Here 11 sheets that contain molybdenum are searched for a minimum direct gap of 1.816 eV, within 0.020 eV, with one candidate at a time calculated by r2SCAN+D3(BJ) in VASP.

The table below summarises the mean nearest-neighbour distance of the candidates, known from earlier calculations.

```
candidate          form  mean nearest-neighbour distance (Å)
MoTeSe         4 layers                                2.598
Mo2SeS3    single layer                                2.420
W2MoSe3S3      2 layers                                2.441
MoSeS          5 layers                                2.446
WMo3S8     single layer                                2.401
Mo2TeS3    single layer                                2.448
Mo2Se3S    single layer                                2.464
WMo3Se4S4  single layer                                2.444
MoTe4Br        2 layers                                2.756
Mo4Se5S3   single layer                                2.452
WMo2Se3S3      2 layers                                2.438
```

Earlier results for sheets that contain molybdenum show that those with a larger mean nearest-neighbour distance mostly have a smaller minimum direct gap, which guides the choice among these candidates.

1. The first candidate is MoTe4Br, and its minimum direct gap comes out as 1.165 eV.
2. With the result below the target, Mo4Se5S3 is chosen for its smaller mean nearest-neighbour distance of 2.452 Å. It gives 1.649 eV.
3. That is too low, so a crystal with a smaller mean nearest-neighbour distance comes next: WMo3S8, whose mean nearest-neighbour distance is 2.401 Å. It gives 1.829 eV.

The crystal thus meets the target within the tolerance, and the search ended.